## Finding a crystal with a set maximum zone-centre phonon frequency without LO shift among crystals that contain scandium

This search asks which of 14 crystals that contain scandium has a maximum zone-centre phonon frequency without LO shift of 248 cm⁻¹, within 20 cm⁻¹. We calculate the maximum zone-centre phonon frequency without LO shift with r2SCAN in the unnamed plane-wave code, one candidate at a time. Earlier calculations supply these values of the volume per atom for the candidates:

| candidate | structure | volume per atom (Å³) |
|---|---|---|
| Sc2GaIn2N5 | R3m | 11.5 |
| ScIn2BN4 | P3m1 | 13.1 |
| Sc5In2N7 | C2/m | 11.7 |
| Sc4GaN5 | R-3m | 11.0 |
| Y2ScAg3O6 | C2/m | 15.5 |
| YSc2InN4 | I-4m2 | 12.6 |
| ScZn2Au | Heusler | 16.1 |
| Sc3AlIn2N6 | P31m | 13.9 |
| Sc2Si | P6_3/mmc | 19.0 |
| YSc3InN5 | I4mm | 12.4 |
| ScAlO3 | R3c | 9.8 |
| ScAuSn | half-Heusler | 22.5 |
| Sc3InN4 | Pm-3m | 11.7 |
| Sc4Se3S | Pm-3m | 19.7 |

The search draws on a trend from earlier results: crystals that contain scandium with a larger volume per atom mostly have a lower maximum zone-centre phonon frequency without LO shift.

1. For Sc3AlIn2N6, the first candidate, the calculation yields 658 cm⁻¹.
2. Too high, so we choose Sc4Se3S, whose volume per atom is larger at 19.7 Å³. Its result is 257 cm⁻¹.

With this result inside the tolerance, the search is complete.